## Picking from crystals that contain manganese the crystal closest to a target mean nearest-neighbour distance

Question: which of 13 crystals that contain manganese has a mean nearest-neighbour distance of 2.81 Å, within 0.03 Å? We calculate the mean nearest-neighbour distance with PBEsol in VASP, one candidate at a time. For each candidate we already have the mean atomic mass:

```
candidate,structure,mean atomic mass (u)
La2MnFeO6,R-3,48.46
MnCdO2,P3m1,49.84
MnZnTe2,P-3m1,93.88
MnFe14Co,Cmmm,55.98
TiMn2Ga5,I4/mmm,63.29
Mn6Zn2SeC,P4/mmm,55.14
MnN,rock salt,34.47
MnNiSn,P6_3/mmc,77.45
Mn3Fe3Sn2,P4mm,71.22
MnFeB2,Pmc2_1,33.10
TiMnIn2Te4,I-42m,105.36
MnGeO3,R-3,35.11
V3Mn3Pb2,P-6m2,91.50
```

For crystals that contain manganese, earlier results point one way: a higher mean atomic mass mostly comes with a larger mean nearest-neighbour distance. The choice of candidate follows this.

1. Mn6Zn2SeC first. Its mean nearest-neighbour distance is 2.14 Å.
2. Below target. Next is TiMnIn2Te4, with a higher mean atomic mass of 105.36 u. Result: 2.80 Å.

This crystal meets the condition, and the search ends here.